**A crystal with a target band gap among crystals of space group R-3m**

Which of 13 crystals of space group R-3m has a band gap of 1.835 eV, within 0.100 eV? I calculated the band gap for one candidate at a time, using PBEsol in ABINIT 10.8.3.

Below is the formation energy of each candidate, taken from earlier calculations.

```
candidate   formation energy (eV/atom)
Y4HfTi3O14                       -3.49
Zr3TiS8                          -1.51
LiAu                             -0.38
LiAlO2                           -2.81
GaIn                              0.06
Zr3SiO8                          -3.16
Zr3Sn3N8                         -0.75
KBiS2                            -0.83
LuZr2B6                          -0.99
CsLuS2                           -1.86
LuY                               0.04
K4HgP2                           -0.37
Y4Hf3TiO14                       -3.59
```

Earlier results for crystals of space group R-3m show that those with a higher formation energy mostly have a smaller band gap. I used this to choose the candidates.

K4HgP2 comes first. The calculation gives 0.980 eV.

Below the target. KBiS2 has a lower formation energy, -0.83 eV/atom, and gives 1.398 eV.

A linear estimate through the last two results puts the formation energy at about -1.31 eV/atom. The nearest remaining crystal, Zr3TiS8 at -1.51 eV/atom, gives 0.000 eV.

Contrary to expectation from formation energy, the result for Zr3TiS8 lies further from the target. The search continues with another candidate. Since the value is too low, the next choice is LiAlO2, whose formation energy is lower at -2.81 eV/atom. The result is 6.346 eV.

The linear estimate from the last two results is a formation energy of about -1.89 eV/atom. The closest remaining candidate is CsLuS2, at -1.86 eV/atom, giving 1.858 eV.

This is the crystal in question. The search is finished after five runs.